### Search among crystals of space group P-6m2 that contain silver for a given elastic constant C13

Target: an elastic constant C13 of 78.0 GPa, within 1.0 GPa. Candidates: 9 crystals of space group P-6m2 that contain silver. Method: EAM in LAMMPS, one candidate at a time. Earlier calculations provide the mean nearest-neighbour distance for all candidates, as listed here.

| candidate | mean nearest-neighbour distance (Å) |
|---|---|
| NiAg3 | 2.7392 |
| Co6NiAg | 2.5253 |
| AgAu2Pt | 2.8170 |
| AlCo2Ag | 2.6920 |
| CoAg3 | 2.7209 |
| Ag3Pd | 2.8280 |
| CoCu2Ag | 2.5664 |
| Co3Ag | 2.5202 |
| CoCuAg2 | 2.7190 |

The search relies on a rule for crystals of space group P-6m2 that contain silver. From earlier results, those with a larger mean nearest-neighbour distance mostly show a lower elastic constant C13.

Candidate 1 is AlCo2Ag, with a result of 82.1 GPa. The result is above the target. Next is CoAg3, whose mean nearest-neighbour distance is larger, at 2.7209 Å. It gives 78.0 GPa. This crystal meets the target of 78.0 GPa. The search ends here.